Which of 11 crystals of four elements has a maximum zone-centre phonon frequency without LO shift of 363 cm⁻¹ within 20 cm⁻¹? The maximum zone-centre phonon frequency without LO shift is calculated with SevenNet-l3i5 in SevenNet 0.13.0, one candidate at a time. Values of bulk modulus for all candidates, taken from earlier calculations, are as follows.

```
candidate,structure,bulk modulus (GPa)
Ba2TiCrO6,P4/mmm,152
Al2TeSeS,Cc,25
ZrHfPb2O6,Cm,119
HfTiCN,P4/mmm,267
Zr3Co3Si2Ge,P-6,165
CdPbSeS,P4/mmm,57
Ni3SnPbS2,R-3m,59
NaLiAl2O4,C2/m,136
ScZrTaO6,P4_2nm,197
MgZn2Cd2Te5,Imm2,38
ZrHfGe2O8,I-4,212
```

Since earlier results for crystals of four elements show that a higher bulk modulus mostly goes with a higher maximum zone-centre phonon frequency without LO shift, the choice follows this trend. First, ZrHfGe2O8 is calculated, giving 747 cm⁻¹. Since the result is too high, we turn to a lower bulk modulus and take Ni3SnPbS2 (59 GPa). It gives 370 cm⁻¹. This result is within tolerance of the target, so this is the crystal sought.